The question here is at which pressure the minimum direct gap of LiCoSeO (R3m) reaches 0.652 eV, within 0.005 eV. We answer it with PBEsol calculations in VASP. Only a fixed set of settings is available for runs, namely 0, 1.5, 3, 4.5 and 6 GPa.

The first result, at 4.5 GPa, is 0.559 eV. That falls short of the target. To see which way to go we need a second run, at 3 GPa, and it gives 0.581 eV. We are closer but not yet there, so the next run goes further, to 0 GPa. It gives 0.649 eV. With that, the result is inside the tolerance and no further runs are needed.